The search concerns which of 8 films that contain germanium has an ionisation energy of 10.466 eV to within 0.200 eV. Candidates are evaluated one by one using HISS in the unnamed code. The crystal structures were not relaxed in these calculations but taken from a prior relaxation with HSE06. Earlier calculations provide the band gap of every candidate, and these values are collected below.

| candidate | crystal structure | film | band gap (eV) |
|---|---|---|---|
| Ga2GeTe(110) | I-42d | 12.6 Å | 1.319 |
| K2Ge2Pb2O7(10-10) | P-3 | 10.0 Å | 4.020 |
| Ca2Ge3O8(110) | C2/m | 15.4 Å | 5.833 |
| Ag2GeTeS2(100) | Imm2 | 6.2 Å | 1.688 |
| SrGeF6(110) | Fm-3m | 14.9 Å | 8.117 |
| GeN2(001) | Pa-3 | 7.0 Å | 2.715 |
| In2GeTe(110) | I-42d | 9.0 Å | 1.460 |
| GeO2(101) | P4_12_12 | 8.2 Å | 6.293 |

For films that contain germanium, it is known from earlier results that the ionisation energy is mostly higher where the band gap is larger. This relation is applied when candidates are chosen.

The search begins with GeN2(001), for which an ionisation energy of 5.825 eV is calculated. The value falls short of the target, so a candidate with a larger band gap is chosen. For SrGeF6(110) (8.117 eV), 10.450 eV is obtained. The target of 10.466 eV is thus met by this crystal, and no further candidates were examined.